Among 14 crystals with the zinc-blende structure, we are looking for one whose Debye temperature is 299 K, to within 10 K. Each candidate is calculated in turn with LDA in SIESTA.

Earlier calculations give us a starting point: the mean nearest-neighbour distance of each candidate, shown in the table below.

```
candidate	mean nearest-neighbour distance (Å)
YSe	2.714
SiGe	2.392
GaAs	2.441
MgS	2.441
GaP	2.346
AlSb	2.656
CdSe	2.612
CuBr	2.401
GaSb	2.634
HgTe	2.797
AlP	2.358
CuCl	2.272
AlAs	2.450
SiSn	2.585
```

When choosing among crystals with the zinc-blende structure, it helps that a larger mean nearest-neighbour distance has mostly gone with a lower Debye temperature in earlier results for such crystals. We let this guide the search. First up is HgTe. Its Debye temperature is 145 K. The value lies below the target, so we turn to CdSe, whose mean nearest-neighbour distance of 2.612 Å is smaller. It comes out at 184 K. Too low. The next candidate should have a smaller mean nearest-neighbour distance, so we pick AlAs, with 2.450 Å, and get 388 K. Too high. The next candidate should have a larger mean nearest-neighbour distance, so we pick SiSn, with 2.585 Å, and get 326 K. So the search ends without a match. Going by the results so far and the rule that guided the search, the crystal we want should have a mean nearest-neighbour distance between 2.585 Å and 2.612 Å, but none of the untried candidates falls in that range. The closest result was that of SiSn, at 326 K.